At which biaxial strain in the (0001) plane does the volume per atom of SnSe2 (CdI2 type) come to 25.909 Å³, within 0.040 Å³? Calculations with PBE+D3(BJ), run in VASP 6.6.1, are used to answer this. Only the settings -2, -1, 0, +1 and +2 % can be used for runs.

The search begins at 0 %, which gives 25.590 Å³.

So far the result is too low. It is known that stretching a crystal usually gives it more volume. The next setting was therefore +1 %, which gave 25.787 Å³.

A straight line through the last two runs reaches the target at about +1.6 %. The nearest available setting, +2 %, gives 25.935 Å³.

This result lies within the tolerance, so no further runs are needed. Total: three runs.